The question here is at which biaxial strain in the (001) plane the volume per atom of SrSi2 (I4_1/amd) reaches 21.77 Å³, within 0.04 Å³. We answer it with PET-OMAD-S calculations in UPET. The available settings are limited to -0.75, 0, +0.75 and +1.5 %.

At +1.5 %, the first calculation yields 22.56 Å³. Our current value is too high, and stretching a crystal usually gives it more volume. The search therefore moves to +0.75 %, which gives 22.29 Å³.

A linear estimate from the last two runs points to about −0.69 %. The nearest setting we can use is −0.75 %, and it gives 21.75 Å³. The result is close enough to the target, so we are done after three runs.